Among 14 crystals that contain indium, a crystal with a mean nearest-neighbour distance of 1.9520 Å, within 0.0400 Å, was sought. Candidates were calculated one after another using PBE in VASP. For each candidate, the mean atomic mass was known beforehand:

```
candidate                  mean atomic mass (u)
ScInTe3 (Cc)                             108.52
SrZrIn3Sn3 (P4mm)                        109.93
GaIn2P3 (I-4m2)                           65.38
AlGa4InSb6 (P3m1)                         95.94
In4Bi3Sb (I4mm)                          151.00
BaSrIn4As4 (P-3m1)                        98.39
LiInO2 (P4/mmm)                           38.44
ScIn5N6 (Cm)                              58.59
Al3InP4 (R3m)                             39.96
GaInO3 (cubic perovskite)                 46.51
Ti2InC (P6_3/mmc)                         55.64
In3CuAu2Sn6 (P-3m1)                      126.18
Sc4AlInBN7 (Cm)                           30.75
Ga5InAs6 (Cm)                             76.08
```

The choice was guided by earlier results for crystals that contain indium: in most of them, a higher mean atomic mass came with a larger mean nearest-neighbour distance. Starting with ScIn5N6, the result was 2.1597 Å. Being too high, the value called for a crystal with a lower mean atomic mass. Al3InP4, at 39.96 u, was chosen and gave 2.3988 Å. The result for Al3InP4 moved away from the target, against the rule of thumb, so mean atomic mass was not all that counted. The search continued. Since the last result exceeded the target, Sc4AlInBN7 was tried next, as its mean atomic mass of 30.75 u was lower. It gave 1.9697 Å. With a result within the tolerance around the target of 1.9520 Å, this crystal was taken as the match after three runs.